The strain along [001] under uniaxial stress is sought at which CsRbSc2Se4 (C2/m) has a band gap of 1.277 eV within 0.004 eV. Each run is an LDA calculation in SIESTA 5.4.2. The crystal structures were relaxed beforehand with PBE. The choice of setting is restricted to -1.5, -1, -0.5 and 0 %.

The search begins at -1 %, giving 1.250 eV. Too low, with no direction known from one run. A second run at -0.5 % gives 1.277 eV. The target 1.277 eV is met within the tolerance, which ends the search after two runs.